We look for the strain along [010] under uniaxial stress that brings the density of Bi2TeO6 (Cmce) to 8.78 g/cm³. A deviation of 0.01 g/cm³ is allowed. The method is r2SCAN, in VASP 6.6.1. We can run the calculation at -1, 0, +1 and +2 % only.

Start at 0 %. The result is 8.83 g/cm³. The value so far is too high. We know that stretching a crystal usually lowers its density. So the next setting is +1 %. It gives 8.78 g/cm³. The result is close enough to 8.78 g/cm³. The search ends after two runs.